I ask at which pressure the volume per atom of Bi2S2O (P4/nmm) reaches 19.86 Å³, within 0.10 Å³, and answer it with rev-vdW-DF2 calculations in VASP 6.6.1. Only the settings 0, 2, 4 and 8 GPa are open to calculation.

A first calculation at 0 GPa yields 21.97 Å³. I next try 4 GPa, because the current value is too high and pressure lowers the volume per atom. The run gives 20.77 Å³. Drawing a straight line through the two latest results, I expect the target at roughly 7.0 GPa. The nearest setting I can use is 8 GPa. It gives 19.80 Å³. This meets the target of 19.86 Å³ within the tolerance, so no further run is needed.